The aim is to find the pressure that gives La2ScInO6 (P2_1/c) a volume per atom of 13.45 Å³, to within 0.03 Å³. Runs with r2SCAN in the unnamed code settle the question. Runs are available only at the following settings: 0, 3, 6 and 9 GPa.

The search starts at 9 GPa, which gives 13.04 Å³.

Going to 3 GPa is the natural next step, because the value is too low and pressure lowers the volume per atom. The run at 3 GPa gives 13.46 Å³.

This is close enough to 13.45 Å³, so no further runs are needed.

By interpolation between the runs, 13.45 Å³ exactly corresponds to about 3.14 GPa.